Searching crystals that contain niobium for one with a wanted formation energy

Here is how I searched the 12 crystals that contain niobium for one with a formation energy of -2.042 eV/atom, to within 0.050 eV/atom. Each formation energy was calculated separately with r2SCAN in VASP.

The table below lists the mean nearest-neighbour distance of each candidate, taken from earlier calculations.

\begin{tabular}{lrr}
\hline
candidate & structure & mean nearest-neighbour distance (Å) \\
\hline
Ta3NbC4 & Cmmm & 2.2279 \\
NbWMoSi6 & Fmm2 & 2.6183 \\
Nb2AgRu & P4/mmm & 2.7635 \\
NbCo2Ru & P4/mmm & 2.6175 \\
TiTaNbAl9 & Cm & 2.6965 \\
TaNb2CN2 & P-6m2 & 2.2228 \\
Ti3Nb3C4 & P-3m1 & 2.1357 \\
TaNbN2 & P-6 & 2.0803 \\
Nb3C2 & P4/mbm & 2.3155 \\
Nb2Pb4O9 & P-3m1 & 2.1178 \\
TaNbMo4P6 & Cm & 2.4677 \\
HfNb2V2N5 & R3m & 2.1439 \\
\hline
\end{tabular}

For crystals that contain niobium, earlier results show the mean nearest-neighbour distance and formation energy mostly rise together: where the mean nearest-neighbour distance is larger, the formation energy is mostly higher as well. That guided the choice. I started with TaNbMo4P6, whose formation energy came out at -0.799 eV/atom. To bring the value down, the next candidate needed a smaller mean nearest-neighbour distance, so I took Nb2Pb4O9 (2.1178 Å), which gave -2.032 eV/atom. That matches -2.042 eV/atom, so this crystal is the one the search was after.